Target maximum zone-centre vibration frequency of TiSe2 (single layer) and the share of Ti replaced by Zr that yields it

For TiSe2 (single layer), we vary the share of Ti replaced by Zr until the maximum zone-centre vibration frequency matches 262.0 cm⁻¹ within 2.0 cm⁻¹. All runs use PBE in Quantum ESPRESSO. The available settings are limited to 0, 33.3, 66.7 and 100 %.

At 0 %, the first calculation yields 297.4 cm⁻¹. Because the first run already sits at the end of the available range and its result is too high, the search continues on the one remaining side with 66.7 %, which yields 263.3 cm⁻¹. The result meets the target of 262.0 cm⁻¹ within the tolerance, so the search stops after two runs.